Which of these 10 crystals that contain sulfur has a volume per atom of 18.5 Å³, within 0.4 Å³? We find out by running AM05 in SIESTA on one candidate at a time. The mean atomic mass is known for each crystal, and we list it below:

<table>
<tr><th>candidate</th><th>structure</th><th>mean atomic mass (u)</th></tr>
<tr><td>Ti2S</td><td>P6_3/mmc</td><td>42.6</td></tr>
<tr><td>Cd2SeS</td><td>P3m1</td><td>84.0</td></tr>
<tr><td>MgZrS3</td><td>Cm</td><td>42.3</td></tr>
<tr><td>ZnHg3TeSe2S</td><td>Pm</td><td>123.1</td></tr>
<tr><td>Y2PS</td><td>P4/mmm</td><td>60.2</td></tr>
<tr><td>LiTi4CuS8</td><td>F-43m</td><td>37.0</td></tr>
<tr><td>CuBiS2</td><td>I-42d</td><td>84.2</td></tr>
<tr><td>Zn3Be2Se2S3</td><td>R3m</td><td>46.8</td></tr>
<tr><td>AlCuS2</td><td>R3m</td><td>38.7</td></tr>
<tr><td>AlGaAu2S4</td><td>I-4</td><td>77.4</td></tr>
</table>

If we look at earlier results for crystals that contain sulfur, a higher mean atomic mass mostly comes with a larger volume per atom. We choose the next candidate with that in mind.

We start with ZnHg3TeSe2S, and its volume per atom comes out at 28.3 Å³. Since we're above the target, we try Y2PS, with its lower mean atomic mass of 60.2 u. It gives 21.2 Å³. That lands too high. We choose MgZrS3, which has a lower mean atomic mass of 42.3 u, and get 21.8 Å³. The result for MgZrS3 moves away from the target, against the rule of thumb, so mean atomic mass is not all that matters. We keep searching. Since we're above the target, we try LiTi4CuS8, with its lower mean atomic mass of 37.0 u. It gives 17.7 Å³. A straight line through the last two results puts the target at a mean atomic mass of about 38.0 u. Of the crystals left, AlCuS2 comes nearest, at 38.7 u, and gives 18.5 Å³. That matches what we want, so this crystal is our answer.